Finding the pressure that gives LuNbSe2O2 (P-4m2) its wanted density

Which pressure gives LuNbSe2O2 (P-4m2) a density of 7.63 g/cm³, within 0.04 g/cm³, is the question here, and calculations with LDA in VASP settle it. We restrict the runs to 0, 2, 4 and 8 GPa, and no intermediate settings are computed.

At 2 GPa, the first calculation yields 7.11 g/cm³. The search now has a value that is too low. Because pressure raises the density, it turns to 8 GPa, and this run produces 7.62 g/cm³. This meets the target of 7.63 g/cm³ within the tolerance, so no further runs are needed.